We want the biaxial strain in the plane normal to [001] at which SnO2 (rutile) has a band gap of 1.63 eV, within 0.02 eV. To find it, runs are made with r2SCAN in the unnamed plane-wave code. Runs are possible at -2.95, -2.02, 0 and +1.36 % and at no other settings.

The first run, at 0 %, gives 1.77 eV. That is too high, and one run does not show which way to go, so a second run is made at -2.95 %. It gives 2.08 eV. Drawing a straight line through the last two results, we expect the target at about +1.33 %. The nearest setting we can use is +1.36 %. It gives 1.63 eV. The value lies inside the tolerance, so the search finishes with three runs.